### Matching a wanted strain normal to the plane in Si3N4 (P6_3/m) by changing the biaxial strain in the (10-10) plane

You want to know what biaxial strain in the (10-10) plane brings the strain normal to the plane of Si3N4 (P6_3/m) to -1.0 %, give or take 0.2 %. I find out with PET-OMat-S+D3(BJ) in UPET. Keep in mind that the setup allows -2, -1, +1 and +2 % and nothing else.

At +2 %, the first run comes out at -1.5 %. The value so far is too low. Since a crystal that is stretched in a plane usually gets thinner across it, I move to -1 %, which gives 0.7 %. A straight line through the last two runs reaches the target at about +1.3 %. The nearest setting available is +1 %, and it gives -0.7 %. Although -1.0 % falls between the results for the neighbouring settings +1 % and +2 %, neither of them comes within the tolerance, so the search ends without a match. Of the two, +1 % comes closest with -0.7 %, and interpolating linearly between them puts the target near +1.4 %.